We have been determining, by calculation with MACE-MPA-0+D3(BJ) in MACE, which biaxial strain in the (001) plane gives Mo2Se3S (Pmn2_1) a volume per atom of 19.27 Å³ to within 0.03 Å³. The set of settings we were able to run comprises -2.4, -1.6, -0.8 and 0 % and nothing else.

At 0 %, the first calculation returned 19.73 Å³.

The value obtained so far was too high, and since stretching a crystal usually gives it more volume, the search moved to -1.6 %, which gave 19.27 Å³. Since this is within the tolerance, the search was complete.